**GaSb (zinc blende) and the strain along [111] under uniaxial stress needed for a target transverse strain**

At which strain along [111] under uniaxial stress does the transverse strain of GaSb (zinc blende) reach -0.292 %, within 0.060 %? Calculations with PBEsol in VASP 6.6.1 answer this. We can compute the crystal only at -3, -1.5, +1.5 and +3 %.

The first run, at -3 %, gives 0.664 %. The current value is too high. It is known that a crystal that is stretched in one direction usually shrinks across it, so the search shifts to -1.5 % and finds 0.330 %.

A linear estimate from the last two results points to about +1.3 %. We run the closest setting, +1.5 %, and get -0.279 %. The value falls inside the tolerance around the target, which ends the search after three runs.